## Finding the wanted substitution energy among silver-doped crystals

This exercise looks for a substitution energy of 2.690 eV, within 0.100 eV, among 13 silver-doped crystals. Candidates are run one after the other with r2SCAN in the unnamed code.

Earlier calculations give the distance to the site's neighbours for every candidate. These values are collected in the following table.

```
candidate   crystal structure                      defect  mean distance to neighbours (Å)
InCuTe2                 I-42d  Ag-doped, cell of 32 atoms                           2.7615
Mg6AlSn                 P-6m2  Ag-doped, cell of 24 atoms                           3.0667
Cu3Pd              Cu3Au type  Ag-doped, cell of 32 atoms                           2.6200
SrHg                CsCl type  Ag-doped, cell of 32 atoms                           3.4199
MgCu2GeTe4              I-42m  Ag-doped, cell of 40 atoms                           2.7559
Fe                        fcc  Ag-doped, cell of 27 atoms                           2.6205
PtIrMo6                  Pm-3  Ag-doped, cell of 32 atoms                           2.7961
GeTe                      R3m  Ag-doped, cell of 32 atoms                           3.0722
ZnTe                 wurtzite  Ag-doped, cell of 36 atoms                           2.7385
InPd                CsCl type  Ag-doped, cell of 32 atoms                           2.8925
KZnF3        cubic perovskite  Ag-doped, cell of 40 atoms                           2.1692
LuInAu2               Heusler  Ag-doped, cell of 32 atoms                           3.0058
Ni3PtSi4                   Pm  Ag-doped, cell of 32 atoms                           2.5966
```

The search is guided by earlier results for silver-doped crystals: where the distance to the site's neighbours is larger, the substitution energy is mostly lower.

The search begins with Ag-doped KZnF3, which gives 4.539 eV.

We need a lower value and therefore a larger distance to the site's neighbours. The next candidate, Ag-doped Ni3PtSi4 (2.5966 Å), yields 2.676 eV.

The result matches the target of 2.690 eV, so this is the crystal sought. The search ends after two runs.